Calculations with r2SCAN in the unnamed plane-wave code are used to find the strain along [001] under uniaxial stress that brings the volume per atom of Ni3PtSi4 (Pm) to 12.672 Å³, within 0.010 Å³. Calculations can be done at -2.4, -1.2, 0, +1.2 and +2.4 % and at no other setting.

The first value, obtained at 0 %, is 12.725 Å³. It is known that stretching a crystal usually gives it more volume. With the current value too high, the search continues at −2.4 %, which yields 12.609 Å³. A straight line through the two latest results crosses the target near −1.1 %. The closest available setting is −1.2 %, and it yields 12.666 Å³. With this value the target of 12.672 Å³ is met, and no further run is needed.

The table below lists every run described above, in the order in which it was made.

```
strain (%)  volume per atom (Å³)
0                         12.725
−2.4                      12.609
−1.2                      12.666
```